The question is which of 10 crystals of four elements has a minimum direct gap within 0.100 eV of 3.482 eV. Calculations with PBEsol in Quantum ESPRESSO 7.5 are made for one candidate after another. The formation energy of each candidate is known from earlier calculations. The following table lists these values.

```
candidate           formation energy (eV/atom)
BaSrZr2O6 (Pmm2)                       −3.3516
MgGeSnS3 (P3m1)                        −0.6954
Ba2CaMoO6 (Fm-3m)                      −2.7768
TiGe2SnO6 (P4/mmm)                     −1.5649
YSc4InN6 (C2/m)                        −1.6487
BaSrTi2O6 (Imm2)                       −3.2445
YScInN3 (I4mm)                         −1.2248
RbGeI2Br (Cm)                          −1.0389
NaV2HO6 (R3)                           −1.9994
CaLa2HfO6 (P2_1/c)                     −3.5006
```

Earlier results for crystals of four elements point to a relation between formation energy and minimum direct gap. A higher formation energy mostly comes with a smaller minimum direct gap. The search is guided by this relation. The search starts with Ba2CaMoO6, which gives 2.196 eV. Since the result is too low, CaLa2HfO6 is chosen next for its lower formation energy of −3.5006 eV/atom. It yields 4.576 eV. Line through the last two results: formation energy ≈ −3.1679 eV/atom. Nearest candidate left is BaSrTi2O6 at −3.2445 eV/atom. It gives 2.030 eV. A straight line through the last two points indicates a formation energy of about −3.3906 eV/atom, and BaSrZr2O6, whose formation energy of −3.3516 eV/atom is the nearest among the rest, returns 3.482 eV. This crystal is therefore the one that was sought.